To find at which pressure the lattice parameter c of GaInP2 (R3m) comes to 19.44 Å, within 0.02 Å, we ran calculations with PBEsol in VASP 6.6.1. Calculations can be run only at the following settings: 0, 1.5, 3 and 4.5 GPa.

We start at 1.5 GPa, which gives 19.56 Å. The value so far is too high. Since pressure usually shortens the lattice parameters, the next run moves to 4.5 GPa, which gives 19.35 Å. From the last two runs, a linear estimate places the target near 3.2 GPa. The run at 3 GPa, the nearest available setting, gives 19.45 Å. This is within the tolerance, so the search ends here after three runs.